Which of 12 crystals that contain aluminium has a formation energy of −1.0428 eV/atom, within 0.1000 eV/atom? We calculate the formation energy with LDA in GPAW, one candidate at a time.

From earlier calculations, each candidate has a known volume per atom. The table collects them.

```
candidate	volume per atom (Å³)
Al4SbAsP2 (Pmm2)	22.511
Ti2AlB6 (R-3m)	8.172
ScAlO3 (R32)	9.771
AlMo (WC type)	14.877
Al4As3P (P3m1)	21.782
NbAlO4 (Cmmm)	10.015
AlRh (CsCl type)	12.932
Al3SbAs2 (I-4m2)	24.279
TiAl5 (R-3c)	15.600
LaYAl2O6 (R32)	10.227
GaAlN2 (R3m)	10.903
LiAlTe2 (I-42d)	28.485
```

Earlier results give us a rule of thumb for crystals that contain aluminium. When the volume per atom is larger, the formation energy is mostly higher too. This guides which candidate we try.

We begin with Al3SbAs2 and get −0.3379 eV/atom. That is too high. So next we pick a crystal with a smaller volume per atom: Al4As3P, at 21.782 Å³. It gives −0.4941 eV/atom. A linear estimate through the last two points gives a volume per atom of about 13.011 Å³. Among the remaining crystals, AlRh is nearest (12.932 Å³). We get −1.0845 eV/atom. This is the crystal we were looking for.